Among 12 films that contain cadmium, one with an electron affinity of 4.953 eV, within 0.060 eV, is sought. Calculations with LDA in VASP are run one candidate at a time. The structures used here were relaxed with PBEsol before these calculations were made. The band gap of every candidate is known from earlier calculations. We list them below.

<table>
<tr><th>candidate</th><th>crystal structure</th><th>film</th><th>band gap (eV)</th></tr>
<tr><td>CdGeAs2(110)</td><td>I-42d</td><td>8.4 Å</td><td>0.5</td></tr>
<tr><td>ZnCdSe2(11-20)</td><td>R3m</td><td>8.3 Å</td><td>1.5</td></tr>
<tr><td>CdO(10-10)</td><td>wurtzite</td><td>15.7 Å</td><td>0.2</td></tr>
<tr><td>CdSnO3(0001)</td><td>R-3</td><td>20.0 Å</td><td>1.4</td></tr>
<tr><td>Zn3CdHgSe5(100)</td><td>Imm2</td><td>8.2 Å</td><td>1.1</td></tr>
<tr><td>CdHgTeSe(11-20)</td><td>P3m1</td><td>4.5 Å</td><td>1.7</td></tr>
<tr><td>CdTe(10-10)</td><td>wurtzite</td><td>11.9 Å</td><td>1.2</td></tr>
<tr><td>SrCdF4(11-20)</td><td>R-3m</td><td>4.0 Å</td><td>4.4</td></tr>
<tr><td>CdSe(10-10)</td><td>wurtzite</td><td>14.9 Å</td><td>0.9</td></tr>
<tr><td>Cd2SnO4(010)</td><td>Pbam</td><td>5.0 Å</td><td>0.9</td></tr>
<tr><td>Na2CdSnTe4(100)</td><td>I-42m</td><td>12.3 Å</td><td>0.7</td></tr>
<tr><td>SrCdSnH2(11-20)</td><td>P3m1</td><td>9.5 Å</td><td>0.5</td></tr>
</table>

Among films that contain cadmium, a larger band gap mostly goes with a smaller electron affinity. This follows from earlier results and guides the search. We start with ZnCdSe2(11-20), which gives 4.438 eV. This is under the target. Next is Na2CdSnTe4(100), with a smaller band gap of 0.7 eV. The result is 4.940 eV. This matches the target of 4.953 eV. The search stops with this crystal.